Here the mean nearest-neighbour distance of AlGa4As5 (Imm2) should come out at 2.446 Å, within 0.001 Å. The unknown is the strain along [100] under uniaxial stress. We search for it with PBEsol runs in GPAW. Runs are only possible at -2.25, -1.5, -0.75 and 0 %.

A first calculation at 0 % gives 2.461 Å. The current value is too high. It is known that stretching a crystal usually moves its atoms apart. This points towards -1.5 %, which gives 2.452 Å. On a straight line through the last two results, the target lies at about -2.50 %. At -2.25 %, the nearest available setting, we get 2.447 Å. The result falls within the tolerance. No further runs are needed.